In this example we search for a value of the strain along [001] under uniaxial stress. At that value, the volume per atom of Al6CuRu5 (Cmmm) should be 12.95 Å³, give or take 0.01 Å³. We use PET-OMAD-S in UPET for every run. Keep in mind that only a few settings are available. They are -3.6, -2.4, -1.2 and 0 %.

At −2.4 %, the first calculation yields 13.01 Å³. The current value is too high. Here the physics helps, since stretching a crystal usually gives it more volume. The next setting is therefore −3.6 %. It gives 12.95 Å³. The result at −3.6 % is 12.95 Å³. That lies within the tolerance. The search ends here.